# Which pressure gives K2CuAs (Cmcm) the wanted mean nearest-neighbour distance

optB88-vdW calculations in SIESTA are used to find at which pressure the mean nearest-neighbour distance of K2CuAs (Cmcm) equals 2.8363 Å, within 0.0040 Å. Calculations can be carried out only at the following settings: 0, 1.5, 3 and 4.5 GPa.

At 0 GPa, the first run gives 2.8728 Å. Because pressure usually brings the atoms closer together, a value that is too high indicates which side to search next. The choice is 3 GPa, giving 2.8091 Å. Using a straight line through the last two runs, the estimate is about 1.7 GPa. The nearest setting, 1.5 GPa, yields 2.8390 Å. The target of 2.8363 Å is met at 1.5 GPa, with 2.8390 Å, after three runs.

All runs described above are listed below in the order in which they were made.

| pressure (GPa) | mean nearest-neighbour distance (Å) |
|---|---|
| 0 | 2.8728 |
| 3 | 2.8091 |
| 1.5 | 2.8390 |